We look for the biaxial strain in its plane at which W3Se2S4 (single layer) has a minimum direct gap of 2.1 eV, within 0.1 eV, using GFN1-xTB calculations in tblite. Calculations are available only at the following settings: -1.2, 0, +1.2 and +2.4 %.

The search begins at −1.2 %, with a result of 2.4 eV. Starting at an extreme setting gave a value above the target. The remaining candidates therefore all lie on one side, and +1.2 % is tried next. The result is 1.9 eV.

The linear estimate from the last two runs is about +0.2 %. We take 0 %, the nearest setting available, and obtain 2.1 eV. That falls within the tolerance, which ends the search. It took three runs in total.